Control of minimum direct gap in AlSb (zinc blende) by pressure

We seek the pressure for which the calculated minimum direct gap of AlSb (zinc blende) equals 1.803 eV within 0.010 eV. All runs use WC in SIESTA. Runs can be carried out at 0, 0.5, 1 and 2 GPa, and at no other setting.

The first run, at 1 GPa, gives 1.661 eV. The value is too low. To learn which way it moves, a second run is made at 0.5 GPa, and the result is 1.588 eV. A straight line through the last two points puts the target near 1.97 GPa. We run at 2 GPa, the nearest available setting, and obtain 1.800 eV. This meets the target of 1.803 eV within the tolerance. The search is complete.